We ask at which biaxial strain in the (001) plane the density of SiGeSn2O8 (Pmmm) reaches 6.09 g/cm³ within 0.01 g/cm³, and answer this with rigid-ion Morse calculations in LAMMPS. We compute this quantity only at -1, -0.5, 0, +0.5 and +1 %.

A first calculation at 0 % gives 6.19 g/cm³. Because stretching a crystal usually lowers its density and the present value is too high, we choose +0.5 % as the next setting. It gives 6.14 g/cm³. Drawing a straight line through the two latest results places the target at about +1.00 %. At the nearest setting, +1 %, we find 6.10 g/cm³. With this value inside the tolerance around the target of 6.09 g/cm³, the search concludes.

The complete set of runs, in the order we ran them, is as follows.

| strain (%) | density (g/cm³) |
|---|---|
| 0 | 6.19 |
| 0.5 | 6.14 |
| 1 | 6.10 |